At which strain along [001] under uniaxial stress does the volume per atom of NiSi (Pmmn) reach 11.120 Å³, within 0.010 Å³? We answer this with calculations using PBEsol in VASP. Runs can be done at -4.5, -3, -1.5 and 0 %, and at no other setting.

The first run, at 0 %, gives 11.322 Å³. At this point the result is too high. It is known that stretching a crystal usually gives it more volume. Applying this, the next setting is -1.5 %, and the run gives 11.252 Å³. The linear estimate from the last two runs is about -4.3 %. At -4.5 %, the nearest available setting, the result is 11.123 Å³. This lies within the tolerance around the target, and the search is complete after three runs.